Goal: find the share of Al replaced by Ti at which the density of states near the Fermi level of AlN (rock salt) reaches 0.408 states/eV per atom, within 0.010 states/eV per atom. Calculated with PBEsol in Quantum ESPRESSO 7.5. The available settings are 25, 50, 75 and 100 %. Nothing in between can be run.

Started at 25 %. Result: 0.170 states/eV per atom. The value from the first run was too low. That run was already at an end of the available settings. So the search moves to the one side left. Next is 75 %, with 0.376 states/eV per atom. Good direction. Not enough. Tried 100 %: 0.406 states/eV per atom. Close enough to 0.408 states/eV per atom. Search done after three runs.

Run list, oldest first:

| share replaced (%) | DOS within 0.4 eV of the Fermi level (states/eV per atom) |
|---|---|
| 25 | 0.170 |
| 75 | 0.376 |
| 100 | 0.406 |